# Finding a target band gap among crystals that contain silicon

The goal is a crystal with a band gap of 3.5 eV. A deviation of up to 0.1 eV is accepted. There are 10 crystals that contain silicon to choose from. We calculate them one by one with revPBE+D3(BJ) in VASP 6.6.1. A separate relaxation with PBEsol gave the crystal structures used here.

For all candidates, the mean atomic mass is known in advance. It is given below.

```
candidate  structure  mean atomic mass (u)
SiGeO4        C222_1                    27
SiGe3O8           C2                    31
Si2SnCO8        P3m1                    26
SiO2        P4_12_12                    20
Si3N4          I-43d                    20
SiGe2SnO8         P1                    35
Si3N4         P6_3/m                    20
SiGeO4            C2                    27
Si3GeO8           C2                    24
Si2SnTe8C       P3m1                   101
```

Earlier work on crystals that contain silicon shows a trend. A higher mean atomic mass mostly comes with a smaller band gap. The next candidate is chosen with this in mind.

The search begins with SiO2, which gives a band gap of 5.7 eV. Too high. The next candidate should have a higher mean atomic mass. SiGe2SnO8, at 35 u, gives 3.5 eV. This is the crystal that was looked for. The search took two runs.